### A target elastic constant C33 among crystals that contain indium

We search 13 crystals that contain indium for an elastic constant C33 of 91 GPa, within 10 GPa. Candidates are calculated one by one with r2SCAN in the unnamed plane-wave code. From earlier calculations, the candidates have these mean nearest-neighbour distances:

| candidate | structure | mean nearest-neighbour distance (Å) |
|---|---|---|
| InAlN2 | P4/mmm | 2.21 |
| GaInP2 | R3m | 2.41 |
| AlGaIn2Se6 | P-6m2 | 2.58 |
| In5As2P3 | I-4m2 | 2.58 |
| InAs | wurtzite | 2.64 |
| InCuO2 | R-3m | 1.92 |
| GaInHgTe4 | I-4 | 2.70 |
| MnGaInTe4 | I-4 | 2.68 |
| AlInO3 | R32 | 1.97 |
| Ti2InNi2P | R3m | 2.36 |
| In2AsP | R-3m | 2.78 |
| In2CdSe4 | I-4 | 2.62 |
| GaInO3 | R32 | 2.03 |

In crystals that contain indium, a larger mean nearest-neighbour distance tends to come with a lower elastic constant C33. Earlier results show this, and it steers the next pick.

Starting with GaInP2, we obtain 156 GPa. The result exceeds the target, so a larger mean nearest-neighbour distance is needed. In5As2P3 has 2.58 Å and gives 92 GPa. This is the crystal we looked for.